## Tuning the minimum direct gap of CdSe (wurtzite) by pressure

Exercise: at which pressure does the minimum direct gap of CdSe (wurtzite) reach 1.49 eV, within 0.01 eV? Calculations with HSE06@PBE in GPAW answer this. The structures had been relaxed beforehand with a different method, PBEsol. Runs are possible only at 0, 1, 2 and 4 GPa.

Run 1, at 2 GPa, gives 1.52 eV.
Too high. A single run does not tell the direction, so we try 1 GPa as well and get 1.48 eV.
Close enough to 1.49 eV, within the tolerance. Done.
An interpolation between the runs gives about 1.25 GPa for exactly 1.49 eV.